Searching crystals that contain arsenic for a wanted minimum direct gap

We have 9 crystals that contain arsenic. We want one with a minimum direct gap of 3.163 eV, give or take 0.100 eV. Each candidate is calculated separately with PW91 in VASP 6.6.1. The atoms were not relaxed in these runs. That step had been done before, with PBE.

One thing is known in advance: the mean atomic mass. This table gives it for each candidate.

```
candidate     structure  mean atomic mass (u)
Ga3AlAs4             Cm                  67.0
ZnAs               Pbca                  70.2
Y2TaAsO8             Cm                  46.8
Cd2As2O7           C2/m                  44.2
Li2TaAsO6            R3                  36.6
Ca2Cd2SbAsI2       Fmm2                  94.4
CaCd2As2          P-3m1                  82.9
Al3SbAs2           Imm2                  58.8
GaAlAs2          Pmn2_1                  61.6
```

Earlier results for crystals that contain arsenic show a trend. Those with a higher mean atomic mass mostly have a smaller minimum direct gap. We use this to guide the choice.

We calculate Cd2As2O7 first and get 2.007 eV. Below target. We go to Li2TaAsO6, with its lower mean atomic mass of 36.6 u, and get 3.152 eV. This is close enough to 3.163 eV. So this crystal is the one we wanted.